My question here is simple: what share of Ta replaced by Mo brings the density of TaSiGe (I4mm) to 8.861 g/cm³, give or take 0.100 g/cm³? To find out, I ran PBE calculations in Quantum ESPRESSO. Only the following settings could be computed: 0, 25, 50, 75 and 100 %.

My first run, at 75 %, gives 8.169 g/cm³. That is too low, and one run does not tell me which way to go, so I tried 50 % next. It gives 8.798 g/cm³. Since this is within the tolerance, there was no need for another run.